This search looked for the isotropic strain that brought the shortest interatomic distance of W2C (P-3m1) to 2.193 Å, within 0.006 Å, using PBE+D3(BJ) calculations in the unnamed code. The settings open to the runs were limited to -4.44, 0, +1.88, +4.03 and +5.35 %.

A first run was made at 0 %, giving 2.118 Å. At this point the result was too low. It is known that stretching the lattice lengthens the bonds, so the search moved to +1.88 %. This gave 2.148 Å. Still short of the target, the search went further in the same direction, to +4.03 %. The value there was 2.180 Å. From the last two runs, a linear estimate placed the target near +4.9 %. The closest setting that could be used was +5.35 %, where the value was 2.196 Å. This met the target within the tolerance. In all, four runs were made.